At which thickness of a film with (11-20) faces does the ionisation energy of GaAlAs2 (P3m1) come to 5.65 eV, within 0.02 eV? We answered this with PBEsol calculations in VASP. Only 4, 6, 8 and 10 Å are available as settings for the runs.

The first run, at 6 Å, gives 5.40 eV. Since the result is too low, we tried 10 Å to see the trend. It gives 5.30 eV.

The step was in the wrong direction. A run at 4 Å, on the other side, gives 5.65 eV. The result is close enough to 5.65 eV, so no further runs were needed.